At which pressure does the lattice parameter b of Pd2TeSeS2 (P2_1) come to 6.1392 Å, within 0.0100 Å? rVV10 calculations in the unnamed plane-wave code were used to find out. Only the settings 0, 4, 6 and 8 GPa were available for runs.

A first calculation at 0 GPa returned 7.7932 Å. The last result was too high. The next setting, 4 GPa, was chosen on the side indicated by the fact that pressure usually shortens the lattice parameters. It gave 6.1441 Å. The result met the target of 6.1392 Å within the tolerance, so no further runs were made.